We want to find, among 8 crystals that contain arsenic, a crystal with an estimated Vickers hardness of 3.8 GPa, allowing 0.1 GPa either way. The estimated Vickers hardness is calculated one candidate after another with SG4 in VASP. The mean nearest-neighbour distance of every candidate is already known from earlier calculations, and the values are collected in the following table.

```
candidate      structure  mean nearest-neighbour distance (Å)
Ga2In5As7            R3m                                 2.55
Al4GaAs3N2         I-4m2                                 2.21
InAs         zinc blende                                 2.63
In2SbAs             Pmm2                                 2.69
Al4GaSb2As3        I-4m2                                 2.52
Al4GaAs3P2         I-4m2                                 2.41
In2SbAs           Pmn2_1                                 2.68
In2SbAs            P-4m2                                 2.70
```

Earlier results for crystals that contain arsenic show that mean nearest-neighbour distance and estimated Vickers hardness mostly move in opposite directions, so that a larger mean nearest-neighbour distance tends to go with a smaller value of estimated Vickers hardness. We use this to guide the choice among the candidates.

The search opens with Al4GaAs3P2, whose estimated Vickers hardness is 6.3 GPa.

Since the result is too high, we choose In2SbAs (Pmm2), whose mean nearest-neighbour distance of 2.69 Å is larger. The calculation gives 3.3 GPa.

Joining the last two results by a straight line, we expect the target near a mean nearest-neighbour distance of 2.64 Å. The closest remaining candidate is InAs, at 2.63 Å, which yields 3.9 GPa.

The result meets the condition, so this is the crystal sought, found after three runs.